Determination of the biaxial strain in the (100) plane at which SnPbTeSe (P2_1/m) attains a target volume per atom

The biaxial strain in the (100) plane at which the volume per atom of SnPbTeSe (P2_1/m) reaches 28.041 Å³, within 0.090 Å³, was sought by calculations at the LDA level with CP2K. No runs can be carried out except at -2.4, -1.2, 0, +1.2 and +2.4 %.

The starting point was +2.4 %, for which 29.609 Å³ was found. So far the result is too high. It is known that stretching a crystal usually gives it more volume. Accordingly, 0 % is chosen as the next setting, and 28.646 Å³ is obtained. A straight line through the last two runs reaches the target at about -1.5 %. The nearest available setting, -1.2 %, was used next and gave 28.210 Å³. The target was approached but not reached. The setting was therefore advanced to -2.4 %, which gave 27.771 Å³. No setting is found that meets the tolerance. The results for the neighbouring settings -2.4 % and -1.2 % enclose the target of 28.041 Å³ without reaching it closely enough. The best result, 28.210 Å³, is recorded for -1.2 %. Linear interpolation gives about -1.7 % as the point where the target would be met.